NbCoSn (half-Heusler): choosing the share of Sn replaced by Pb to obtain a given volume per atom

The question is at which share of Sn replaced by Pb the volume per atom of NbCoSn (half-Heusler) reaches 17.02 Å³, to within 0.04 Å³. Calculations with VASP at the PBEsol level are used to answer it. Calculations are, however, available only at 0, 25, 50, 75 and 100 %, so the answer must be drawn from these settings alone.

Starting at 100 %, one obtains 17.80 Å³.
At the extreme setting tried first, the value came out too high. This leaves only the settings on one side of it, and of these 50 % is the next to be tried, yielding 17.41 Å³.
The change was in the right sense but too small, and 0 %, beyond the last setting, is tried next. This yields 17.04 Å³.
This agrees with the target of 17.02 Å³ to within the tolerance, and the search ends after three runs.